Which of these 8 films that contain indium has an electron affinity of 3.871 eV, within 0.030 eV? I calculated the electron affinity one candidate at a time with PBE in VASP. The geometries used here were relaxed with r2SCAN first. We already have the band gap for all candidates from earlier calculations:

```
candidate,crystal structure,film,band gap (eV)
AlGaIn3Sb5(11-20),R3m,6.8 Å,0.2
AlIn2As3(100),I-4m2,8.4 Å,1.1
InN(110),zinc blende,7.1 Å,0.6
InAs(110),zinc blende,8.6 Å,0.8
Cs2NaInCl6(110),Fm-3m,14.8 Å,2.9
ScAlIn2N4(010),Cm,8.5 Å,1.2
InI(001),Cmcm,7.0 Å,1.9
In3SbAsP(100),Imm2,4.4 Å,1.0
```

For films that contain indium, previous results show the electron affinity is mostly smaller where the band gap is larger. We use this to pick the next candidate.

Candidate 1 is ScAlIn2N4(010), with an electron affinity of 3.636 eV.

The result is below the target, so the next candidate should have a smaller band gap. InN(110) has 0.6 eV and comes out at 4.592 eV.

The last two results, joined by a straight line, point to a band gap of about 1.1 eV. Among the candidates left, AlIn2As3(100) is nearest, with 1.1 eV, and gives 3.916 eV.

Nothing found after three runs. The goal was 3.871 eV, and the results point to a band gap somewhere between 1.1 eV and 1.2 eV. No candidate left to try sits in that range. The nearest value came from AlIn2As3(100), with 3.916 eV.